### Pressure as a control on the mean nearest-neighbour distance of Ba2TaBiO6 (R-3)

This section traces a search for the pressure at which the mean nearest-neighbour distance of Ba2TaBiO6 (R-3) equals 2.1857 Å, within 0.0030 Å, based on CHGNet 0.3.0 calculations performed in the chgnet package. It should be kept in mind that the calculations were restricted to 0, 3, 6, 9 and 12 GPa.

We begin at 0 GPa, where the calculation yields 2.2031 Å. The current value is too high, and the physics offers a clear guide here: pressure usually brings the atoms closer together. Following this, the search turns to 6 GPa, where the value is 2.1739 Å.

From a linear estimate based on the last two runs, the target should lie near 3.6 GPa. A run at the nearest available setting, 3 GPa, gives 2.1876 Å. This meets the target of 2.1857 Å within the tolerance, which concludes the search after three runs.

The following table summarizes each of the runs described above, in order of execution.

```
pressure (GPa)	mean nearest-neighbour distance (Å)
0	2.2031
6	2.1739
3	2.1876
```